For VS2 (single layer), we search for the strain along the line at right angles to a shortest lattice vector under uniaxial stress that brings the minimum optical phonon frequency to 247.92 cm⁻¹ within 0.40 cm⁻¹. Each run is a PBEsol calculation in the unnamed plane-wave code. The choice is limited to 0, +0.75, +1.5 and +3 %. Runs at other settings are not possible.

The first run, at 0 %, gives 249.60 cm⁻¹. Because the first run already sat at the end of the range and came out too high, every remaining setting lies on one side of it. We therefore continued with +0.75 % and obtained 248.76 cm⁻¹. Drawing a straight line through the last two results, we expect the target at about +1.50 %. The nearest setting we can use is +1.5 %, and it gives 247.73 cm⁻¹. This is within the tolerance, so the search ends here.